### A target electron affinity among films with (001) faces that contain oxygen

Which of 12 films with (001) faces that contain oxygen has an electron affinity of 2.345 eV, within 0.100 eV? We calculated the electron affinity for one candidate at a time with HSE06@PBE in GPAW 26.7.0. The crystal structures had been relaxed beforehand with PBE.

Previous calculations provide the band gap for every candidate, listed below.

```
candidate     crystal structure                    film  band gap (eV)
HfO2(001)                P2_1/c                  10.6 Å          6.086
Al2O3(001)                 C2/m                  16.5 Å          4.591
MgWO4(001)                 P2/c                  10.0 Å          5.380
Na2SO4(001)                Fddd                  12.5 Å          6.464
MoPbO4(001)              I4_1/a                   9.2 Å          4.095
SiGeO4(001)              P2_1/c                   7.1 Å          4.865
ZrO2(001)                     –  14 Å, O at the surface          5.038
SrO(001)              rock salt                  10.4 Å          3.767
Ga2O3(001)                 C2/m                  11.4 Å          2.617
ZrGeSO3(001)                  –  11 Å, S at the surface          2.353
ZnP2O6(001)                C2/c                   9.5 Å          4.342
MgZnO2(001)            I4_1/amd                   6.5 Å          2.871
```

The choice is guided by earlier results for films with (001) faces that contain oxygen: in these, a larger band gap usually comes with a smaller electron affinity.

For Al2O3(001), the first candidate, the electron affinity is 3.323 eV. Above the target, hence a larger band gap: MgWO4(001), with 5.380 eV, gives 3.548 eV. The rule of thumb fails for MgWO4(001), whose result moved away from the target. Clearly the band gap is not the whole story, and the search continues. To lower the result, a candidate with a larger band gap is needed. Na2SO4(001), at 6.464 eV, gives 1.906 eV. Linearly, the target should lie at a band gap of about 6.174 eV. The nearest remaining crystal is HfO2(001) (6.086 eV), which gives 2.347 eV. This meets the target of 2.345 eV, so it is the crystal in question.